Which of 12 crystals of space group I4/mcm that contain oxygen had a volume per atom of 17.2 Å³, within 0.3 Å³? To find out, we calculated the volume per atom of one candidate at a time, using r2SCAN in the unnamed plane-wave code.

Before starting, we collected the known mean atomic mass of each candidate in a table.

| candidate | mean atomic mass (u) |
|---|---|
| LaScO3 | 46.4 |
| Ba3SiO5 | 57.8 |
| ScBiO3 | 60.4 |
| LuScO3 | 53.6 |
| ScAlO3 | 24.0 |
| LaTiO3 | 47.0 |
| SrZrO3 | 45.4 |
| KBa4Sb3O | 107.7 |
| YScO3 | 36.4 |
| AlBiO3 | 56.8 |
| HfPbO3 | 86.7 |
| SrHfO3 | 62.8 |

Among crystals of space group I4/mcm that contain oxygen, a higher mean atomic mass had mostly gone together with a larger volume per atom in earlier results. This pattern helped us decide which candidate to try. The first candidate was LaTiO3, and its volume per atom came out as 12.2 Å³. Too low. We moved to a crystal with a higher mean atomic mass and chose SrHfO3, at 62.8 u. Its result was 13.7 Å³. We drew a straight line through the last two results. It reached the target at a mean atomic mass of about 99.7 u, so we took KBa4Sb3O, the closest remaining candidate at 107.7 u. It gave 36.7 Å³. Too high. We moved to a crystal with a lower mean atomic mass and chose HfPbO3, at 86.7 u. Its result was 13.9 Å³. The results and the rule behind the search told us that the wanted crystal should have a mean atomic mass between 86.7 u and 107.7 u. Since no candidate we had not yet tried lay in that range, we stopped there. Of the crystals we computed, HfPbO3 came closest, with a value of 13.9 Å³.